**Selecting among crystals that contain selenium by effective electron mass**

This search covered 14 crystals that contain selenium and sought an effective electron mass of 0.152 mₑ, within 0.020 mₑ. Each candidate was calculated individually with PBEsol using VASP.

Prior calculations supplied the band gap for the candidates, which is tabulated as follows.

```
candidate       structure  band gap (eV)
Zn3CdSe4            P-43m           0.97
Mg3BeSe4            P-43m           2.60
Li2Ga2SeS3             C2           2.76
ZnSnSe2              P3m1           0.32
BeCd2Se3            I-4m2           1.02
AlInSe2            Pmn2_1           0.91
ZnCd3TeSe3           Amm2           0.52
Mg3Cd5Hg2Se8S2         Pm           0.36
Mg6TeSeO12            R-3           2.61
ZnCd4Se5            I-4m2           0.55
CsNaSeO4            P-3m1           3.46
Zn10TeSe3S6            P1           1.60
TiAg4Se2S2           Fmm2           1.04
CaMgGaAgSe4           I-4           1.35
```

Among crystals that contain selenium, a larger band gap had mostly gone with a larger effective electron mass in earlier results, and this was used to select the next candidate.

First, 0.055 mₑ was obtained for ZnCd3TeSe3.

The result fell short of the target, so a candidate with a larger band gap was calculated next. For BeCd2Se3, with 1.02 eV, the result was 0.110 mₑ.

A straight line through the last two results placed the target at a band gap of about 1.40 eV. Of the remaining candidates, CaMgGaAgSe4 came closest, with 1.35 eV, and gave 0.164 mₑ.

This value fell within the tolerance, so the crystal was accepted and the search was concluded.